## Target minimum direct gap within sheets that contain selenium

Calculations with vdW-DF-C09 in SIESTA, one candidate at a time, look for a minimum direct gap of 0.54 eV within 0.04 eV among 16 sheets that contain selenium. Known mean nearest-neighbour distances of the candidates, taken from earlier calculations, are listed below.

| candidate | form | mean nearest-neighbour distance (Å) |
|---|---|---|
| GeBi2Te2Se2 | single layer | 2.9307 |
| WMoSe4 | single layer | 2.5496 |
| PtSe2 | 2 layers | 2.5379 |
| InSbTe2Se | 2 layers | 2.9449 |
| HfSeS | single layer | 2.5800 |
| TiSeS | single layer | 2.4500 |
| Sb2Te2Se | 2 layers | 2.9831 |
| Mo2Te3Se | 2 layers | 2.6476 |
| ZrSeS | 3 layers | 2.6008 |
| SnSeS | 2 layers | 2.6510 |
| Sn3Se2S4 | single layer | 2.6316 |
| GeSe | single layer | 2.5620 |
| ZrHf2Se6 | 2 layers | 2.6693 |
| MoSeS | parallel, S over a hollow | 2.4580 |
| MoSe2 | 3 layers | 2.5471 |
| BiSbSe3 | turned 180°, Se over Sb | 2.8814 |

Earlier results for sheets that contain selenium show that a larger mean nearest-neighbour distance mostly goes with a smaller minimum direct gap. This guides the choice of candidates.

1. Candidate 1 is PtSe2, with a minimum direct gap of 0.88 eV.
2. The result is too high, which points to a larger mean nearest-neighbour distance. The next candidate is therefore SnSeS, with a mean nearest-neighbour distance of 2.6510 Å, and it gives 0.70 eV.
3. The value is above the target, so the next candidate has a larger mean nearest-neighbour distance. This is ZrHf2Se6 (2.6693 Å), which gives 0.54 eV.

Match found after three runs: this crystal meets 0.54 eV within tolerance.